The aim is to find the pressure at which the minimum direct gap of H3C4S2NO (P-1) reaches 0.83 eV, within 0.03 eV. Calculations with r2SCAN+D3(BJ) in the unnamed plane-wave code are used to answer this. Runs can be performed at 0, 2, 4 and 6 GPa, and at no settings in between.

Starting from 0 GPa, the first result is 1.36 eV. The opening run sat at one end of the available settings, and the value it produced was too high. The remaining candidates all lie on one side, so 2 GPa comes next. Its result is 1.13 eV.

A linear estimate from the last two results places the target near 4.6 GPa, so the next run is at 4 GPa, the closest available setting. It yields 0.95 eV. According to a straight line through the previous two runs, the target lies at about 5.3 GPa. At 6 GPa, the setting closest to this, the calculation gives 0.84 eV. This meets the target of 0.83 eV within the tolerance, so the search stops after four runs.